# Adjustment of the density of Ge2N2O (Cmc2_1) through the biaxial strain in the (001) plane

The aim is to identify the biaxial strain in the (001) plane for which the density of Ge2N2O (Cmc2_1) equals 4.435 g/cm³ to within 0.010 g/cm³. This is addressed by calculations with CP2K at the PBE level. The settings accessible to the calculations are restricted to -1.6, -0.8, 0, +0.8 and +1.6 %.

The initial run is performed at 0 % and gives 4.370 g/cm³. The last value was found to be too low. This points to the side of -1.6 %, because stretching a crystal usually lowers its density, and a value of 4.503 g/cm³ was obtained with that setting. The last two runs define a straight line that meets the target near -0.78 %. The closest setting that can be used is -0.8 %, which gives 4.436 g/cm³. This meets the target: at -0.8 %, 4.436 g/cm³ is obtained.

For reference, the full sequence of runs is provided in the table that follows.

```
strain (%)	density (g/cm³)
0	4.370
-1.6	4.503
-0.8	4.436
```